Among 8 crystals of space group Cm, I searched for an effective electron mass of 0.141 mₑ within 0.009 mₑ, running LAK in VASP 6.6.1 for one candidate at a time. Before these calculations, all crystal structures were relaxed with PBEsol.

The table lists the band gap for each candidate, from previous calculations.

| candidate | band gap (eV) |
|---|---|
| Ga2InBN4 | 1.707 |
| Cd3HgTe2S2 | 0.599 |
| Y2Sc2GaN5 | 1.337 |
| AlGa6InN8 | 2.305 |
| Be3CdTe4 | 2.180 |
| MnCdSe2 | 2.103 |
| GaB4P5 | 0.960 |
| ScAl4GaN6 | 4.419 |

Earlier results for crystals of space group Cm show that those with a larger band gap mostly have a larger effective electron mass. That guides the choice here.

Starting with Y2Sc2GaN5, the effective electron mass comes out as 0.373 mₑ. Above target, so the next candidate has a smaller band gap: Cd3HgTe2S2 at 0.599 eV. It gives 0.093 mₑ. From a straight-line estimate the target should lie at a band gap of about 0.726 eV. Next is GaB4P5 (0.960 eV), giving 0.314 mₑ. Nothing found. Going by the data collected and the rule the search follows, the window for band gap is 0.599 eV to 0.960 eV, and no remaining candidate sits inside it. The nearest value came from Cd3HgTe2S2: 0.093 mₑ.